## The refractive index of crystals of three elements: a targeted search

Which of 9 crystals of three elements has a refractive index of 1.52, within 0.04? The candidates are calculated one by one with PBEsol in Quantum ESPRESSO 7.5. The crystal structures used here had previously been relaxed with PBE.

The following table lists the minimum direct gap of the candidates, taken from earlier calculations.

\begin{tabular}{lrr}
\hline
candidate & structure & minimum direct gap (eV) \\
\hline
BaTiO3 & R3m & 3.03 \\
PbZrO3 & cubic perovskite & 2.36 \\
BaZrO3 & cubic perovskite & 3.32 \\
BaBrCl & P4/nmm & 4.28 \\
ZrSiO4 & F-43m & 5.01 \\
Y2InN3 & P-3m1 & 1.94 \\
HfSiO4 & F-43m & 4.86 \\
TiSiO4 & F-43m & 4.26 \\
SrMg2N2 & P-3m1 & 1.67 \\
\hline
\end{tabular}

Among crystals of three elements, a larger minimum direct gap has mostly gone with a lower refractive index in earlier results, and the search makes use of this.

The search begins with SrMg2N2, which gives 2.49. This is too high, so a crystal with a larger minimum direct gap is taken next: TiSiO4, whose minimum direct gap is 4.26 eV. It gives 1.62. A straight line through the last two results puts the target at a minimum direct gap of about 4.56 eV. Of the remaining candidates, BaBrCl comes nearest (4.28 eV), and it gives 1.86. Against the rule of thumb, BaBrCl lies further from the target than the previous candidate. The minimum direct gap alone therefore does not determine the result, and the search proceeds. As the value exceeds the target, the next candidate is chosen with a larger minimum direct gap. This is ZrSiO4 (5.01 eV), which yields 1.53. Having reached the target after four runs, the search ends with this crystal.